**Lattice parameter a of Al3As2P (Cm) versus share of As replaced by Sb: search for a target value**

For Al3As2P (Cm), the share of As replaced by Sb giving a lattice parameter a of 18.146 Å (within 0.050 Å) is determined by PET-OMAD-S calculations in UPET. Calculations are available only at 0, 25, 50, 75 and 100 %.

The first run, at 0 %, gives 17.274 Å. With the value of the first run too low at the extreme setting, the search can proceed in one direction only. It continues with 25 %, giving 17.550 Å. A linear estimate from the last two runs gives about 79 %. The closest setting available is 75 %, which yields 17.937 Å. The direction was right, the step too short. A run further on, at 100 %, gives 18.179 Å. With the target of 18.146 Å met within tolerance, no further run is needed. The search took four runs.